The question here is which of 10 crystals of four elements has an effective hole mass of 0.48 mₑ, within 0.05 mₑ. We calculate the effective hole mass one candidate at a time, with r2SCAN+rVV10 in VASP 6.6.1. Structure relaxation was done in an earlier step, using PBEsol.

Each candidate's minimum direct gap is known from previous calculations and is listed below.

| candidate | structure | minimum direct gap (eV) |
|---|---|---|
| YScAl2N4 | Pmm2 | 1.3 |
| SrLaInO4 | I4mm | 4.1 |
| AlGaInN3 | Cm | 1.7 |
| SiGe2SnO8 | C2/m | 2.5 |
| AlGa2AsP2 | P3m1 | 1.9 |
| YSc3B2N6 | Cm | 2.6 |
| CsLiTa2O6 | Pmm2 | 4.0 |
| Al4Sb2AsP | Cm | 1.3 |
| Y2Sc2AlN5 | R3m | 1.4 |
| Ti2GaTlS6 | Pmm2 | 0.7 |

The search draws on a trend seen in earlier results for crystals of four elements: a larger minimum direct gap mostly comes with a larger effective hole mass. First up is CsLiTa2O6. The calculation gives an effective hole mass of 1.43 mₑ. The result is above the target. Next is AlGaInN3, whose minimum direct gap is smaller at 1.7 eV, and it comes out at 0.49 mₑ. The result of 0.49 mₑ for AlGaInN3 is within tolerance, and the search ends here after two runs.